## ZrO2 (rutile): setting the in-plane stress by changing the biaxial strain in the (001) plane

The target is an in-plane stress of -3.22 GPa for ZrO2 (rutile), with a tolerance of 0.30 GPa. The biaxial strain in the (001) plane is varied, and each setting is calculated with MACE-MPA-0+D3(BJ) in MACE. Only the values -1, -0.5, +0.5 and +1 % can be sampled in the calculations.

A first run at +1 % yields 3.05 GPa. The last value was too high. It is known that more stretching needs more tensile stress. This points to -0.5 % as the next setting. The run gave -1.58 GPa. From a straight line through the last two points, the target lies at about -1.03 %. The run at -1 % gives -3.18 GPa. This value is close enough to the target. The search is complete after three runs.